**A survey of crystals of three elements in pursuit of a target mean nearest-neighbour distance**

Here, 12 crystals of three elements are candidates for a mean nearest-neighbour distance of 1.845 Å, with a tolerance of 0.030 Å. Their mean nearest-neighbour distances are calculated singly with HSE06, run in the unnamed plane-wave code, until one fits. As a guide, the following table gives the mean atomic mass of each crystal, already known.

| candidate | mean atomic mass (u) |
|---|---|
| Ge3Se5O (P1) | 69.9 |
| HfTiO4 (I4_1md) | 48.4 |
| Y3Mg2Sn (P-3m1) | 72.3 |
| Al5Sb3P2 (R3m) | 56.2 |
| NiSiGe (P4/mmm) | 53.1 |
| NiAgO2 (R-3m) | 49.6 |
| Mg6TeSe5 (C2/m) | 55.7 |
| Cu4AgSn (C2) | 80.1 |
| Zn2HgSe3 (P1) | 94.7 |
| TiVO4 (Pmn2_1) | 27.1 |
| Y3ZnN (Pm-3m) | 69.2 |
| MgZn7Si4 (P-43m) | 49.5 |

Previous results for crystals of three elements reveal that the mean atomic mass and the mean nearest-neighbour distance tend to rise together, those with a higher mean atomic mass mostly having a larger mean nearest-neighbour distance. This helps to narrow the search.

The first calculation, for MgZn7Si4, yields 2.565 Å. With the value above the target, TiVO4 is chosen for its lower mean atomic mass of 27.1 u. Its result is 1.860 Å. This crystal fulfils the requirement, and no further candidates need to be examined.